**Finding a specified formation energy among crystals of three elements**

Among 12 crystals of three elements, we seek one whose formation energy equals −0.797 eV/atom within 0.070 eV/atom. The formation energy is computed with MACE-MPA-0 in MACE, for a single candidate per run. Previous calculations provide the mean nearest-neighbour distance of all candidates, and we summarise them in the table that follows.

\begin{tabular}{lr}
\hline
candidate & mean nearest-neighbour distance (Å) \\
\hline
TiTaN2 (R-3m) & 2.15 \\
ZnFeNi2 (Pmmm) & 2.53 \\
Hf3TiN4 (P4/mmm) & 2.20 \\
Zn3SeS2 (I-4m2) & 2.39 \\
SiSnSe4 (P2\_1/c) & 2.51 \\
CdPb4Te5 (C2/m) & 3.19 \\
CaLiCu4 (Cmmm) & 2.59 \\
KAgO (half-Heusler) & 2.66 \\
GaPd5P (P4/mmm) & 2.53 \\
Si5Ge4Sn3 (P31m) & 2.48 \\
HfGeO4 (I4\_1/a) & 1.85 \\
Fe12PdPt3 (I4/mmm) & 2.63 \\
\hline
\end{tabular}

Among crystals of three elements, a larger mean nearest-neighbour distance mostly goes with a higher formation energy, as earlier results show. We use this to choose which candidate to calculate.

Run 1: TiTaN2, which gives −1.395 eV/atom.

The result is below the target. We therefore choose a candidate with a larger mean nearest-neighbour distance, namely Zn3SeS2 (2.39 Å), and obtain −0.776 eV/atom.

The search is complete: this is the crystal we were after, found after two runs.